We sought, among 12 point defects in crystals that contain oxygen, a crystal with a change in volume per atom of 6.81 %, within 0.20 %. The change in volume per atom was calculated for one candidate at a time with PET-OMat-S in UPET. For reference, the values of distance to the site's neighbours obtained in earlier calculations are summarised below for all candidates.

| candidate | crystal structure | defect | mean distance to neighbours (Å) |
|---|---|---|---|
| SiGe3O8 | C2/m | Sb-doped, cell of 48 atoms | 1.98 |
| Y2O3 | P-3m1 | Ba-doped, cell of 45 atoms | 2.67 |
| Mg2Zn5O7 | R3m | Al-doped, cell of 42 atoms | 1.82 |
| La2AlGaO6 | R-3 | Sr-doped, cell of 30 atoms | 2.53 |
| Mg2ZnO3 | P-3m1 | Au-doped, cell of 24 atoms | 2.33 |
| MgSiO3 | R-3 | Sb-doped, cell of 40 atoms | 2.08 |
| NbAlO4 | C2/m | Se-doped, cell of 48 atoms | 2.31 |
| Ta3VO10 | Pm | 10% Cl | 2.39 |
| MgZn4CdO6 | Cm | Al-doped, cell of 24 atoms | 1.83 |
| HfWO5 | Pm | 5% N | 2.11 |
| LiTaO3 | R3c | Pb-doped, cell of 40 atoms | 2.52 |
| MgZn2O3 | Cm | 12.5% In | 2.14 |

The choice of the next candidate draws on earlier results for point defects in crystals that contain oxygen, in which a larger distance to the site's neighbours was mostly accompanied by a larger change in volume per atom.

The first calculation, for MgZn2O3 with 12.5% In, yields a change in volume per atom of 3.98 %. This is too low, so a crystal with a larger distance to the site's neighbours was chosen next: Ta3VO10 with 10% Cl, with a distance to the site's neighbours of 2.39 Å. It gives 6.77 %. This is the crystal sought, identified after two runs.